Among 12 crystals of space group F-43m, the search looks for one with a band gap of 0.65 eV (within 0.10 eV). Each candidate is calculated separately with PBE in VASP.

For every candidate, the mean atomic mass is already known. It is given in the following table.

```
candidate   mean atomic mass (u)
GdZnHgPt                     155
MgHfZn4                       77
RbIO4                         46
Cr4AlAgS8                     43
ZrHfAlCu                      90
MoTeS                         85
BaZrSnPbO6                    65
CsRbKScH6                     31
GaMo4Se8                      83
CaSO4                         23
BaHfMoO6                      56
BaSrTbTaO6                    66
```

Among crystals of space group F-43m, earlier results suggest that the band gap mostly falls as the mean atomic mass rises. The search uses this to choose the next candidate.

First, GaMo4Se8 is calculated. Its band gap is 0.00 eV. Too low, so the next choice is BaSrTbTaO6, whose mean atomic mass is lower (66 u). The result is 0.60 eV. It matches the target of 0.65 eV, so the search ends here.